**Selection by ionisation energy within a set of films with (11-20) faces**

The goal is to find, among 10 films with (11-20) faces, a crystal with an ionisation energy of 4.4 eV. A deviation of 0.1 eV is accepted. The ionisation energy of each candidate is computed separately with PBE in the unnamed plane-wave code. Earlier calculations provide one band gap per candidate. The table lists these values.

```
candidate        crystal structure             film  band gap (eV)
Si5Ge(11-20)                  P3m1  5.9 Å, H-capped          1.506
CdSnTeSe(11-20)                R3m            6.5 Å          1.363
BP(11-20)                     R-3m            6.4 Å          0.409
Al4SiC2(11-20)                R-3m            3.6 Å          0.717
GePb4C3(11-20)                P3m1            7.9 Å          0.189
ScAlMgO4(11-20)                R3m            4.9 Å          3.301
CdSe(11-20)              NiAs type            8.1 Å          0.971
Cd4SeS3(11-20)                P3m1            8.5 Å          1.753
GaInAsP(11-20)                 R3m           10.4 Å          0.994
K4ZnP2(11-20)                 R-3m           11.3 Å          0.555
```

Within films with (11-20) faces, the band gaps and ionisation energies from earlier results mostly rise together. A larger band gap thus points to a higher ionisation energy. This guides which candidate is tried next. The first candidate is BP(11-20). Its ionisation energy comes out as 5.3 eV. Too high, so we move to a smaller band gap. The candidate is GePb4C3(11-20), at 0.189 eV. The calculation yields 4.4 eV. This crystal fulfils the target of 4.4 eV. The search is complete.